## Selecting from crystals that contain zinc by minimum direct gap

We search 13 crystals that contain zinc for one with a minimum direct gap of 3.4 eV to within 0.1 eV, running mBJ calculations in VASP one candidate at a time. Before these calculations, all structures had been relaxed with PBEsol.

For every candidate, the mean atomic mass is already known and listed here.

| candidate | structure | mean atomic mass (u) |
|---|---|---|
| Mg2ZnCdO4 | R-3m | 36.3 |
| ZnF2 | rutile | 34.5 |
| Mg2Zn3CdO6 | P3m1 | 37.8 |
| Zn2SnO4 | Pbam | 44.8 |
| Zn6TeSe3S2 | C2 | 68.4 |
| ZnCdSi2O6 | R3 | 33.0 |
| ZnGa6SiN8 | P-42m | 39.0 |
| Zn4Te3Se | P-4m2 | 90.4 |
| ScZn2Al3O8 | R-3m | 27.5 |
| ZnBeO2 | I-42d | 26.6 |
| ZnBe3Te4 | R3m | 75.4 |
| MgZnFeH6 | F-43m | 16.8 |
| Mg3ZnCd4Te8 | I-4m2 | 100.5 |

Among crystals that contain zinc, a higher mean atomic mass has mostly gone with a smaller minimum direct gap in earlier results, which helps us decide what to try.

The search begins with ScZn2Al3O8, which gives 5.5 eV. Too high. We move to Zn6TeSe3S2, whose mean atomic mass is higher at 68.4 u, and get 2.8 eV. Since the result is below the target, we pick a crystal with a lower mean atomic mass, namely Zn2SnO4 (44.8 u). It gives 2.9 eV. Too low. We move to Mg2ZnCdO4, whose mean atomic mass is lower at 36.3 u, and get 3.4 eV. Mg2ZnCdO4 meets the target with 3.4 eV, after four runs.